# Search over biaxial strain in its plane for a target effective electron mass of WMoO6 (single layer)

The aim was to find the biaxial strain in its plane at which the effective electron mass of WMoO6 (single layer) reached 0.60 mₑ, within 0.01 mₑ. Each run was an HSE06 calculation in VASP 6.6.1. Only -0.8, 0, +0.8 and +1.6 % were available as settings for the runs.

The first calculation was done at 0 % and gave 0.54 mₑ.

The value was below the target. With only one run the direction was unknown, so a second run followed at +0.8 %, giving 0.60 mₑ. That value was close enough to 0.60 mₑ, and the search stopped there, having taken two runs.